Among 8 crystals that contain selenium, which one has an effective hole mass of 0.46 mₑ, to within 0.01 mₑ? Each candidate is calculated in turn with PBE+D3(BJ), using ABINIT. Earlier calculations give the band gap of each candidate, as listed in the table below.

```
candidate    structure  band gap (eV)
SnSeS            P-3m1            0.7
Al3Ga5Se8         P3m1            1.0
In2SeS           P-3m1            0.6
Ga4Te2SeS           Cm            0.5
BeSe          wurtzite            3.2
SeS2                C2            1.4
Al3GaTe2SeS       P3m1            0.7
Al4Te2SeS           Cm            0.8
```

To guide the choice, we rely on earlier results for crystals that contain selenium: where the band gap is larger, the effective hole mass is mostly larger as well.

For Al4Te2SeS, the first candidate, the calculated effective hole mass is 0.39 mₑ.

The value lies below the target, and the next choice is therefore SeS2, with a larger band gap of 1.4 eV. Its result is 0.46 mₑ.

The target of 0.46 mₑ is met within the tolerance, so this is the crystal we wanted.